The aim was to find the strain along [001] under uniaxial stress that brings the volume per atom of BaNaTiBiO6 (F-43m) to 13.81 Å³, within a tolerance of 0.02 Å³, on the basis of PBEsol calculations carried out in CP2K 2026.2. Runs can be carried out only at -2, -1, 0, +1 and +2 %, with no intermediate settings.

The first run, at 0 %, gives 13.64 Å³.
It is known that stretching a crystal usually gives it more volume. As the value reached so far is too low, the search moves to the side this points to, where +1 % gives 13.73 Å³.
The linear estimate based on the last two runs is about +1.9 %, and the closest setting that can be used, +2 %, gives 13.81 Å³.
This agrees with the target of 13.81 Å³ within the tolerance, and the search therefore ends here.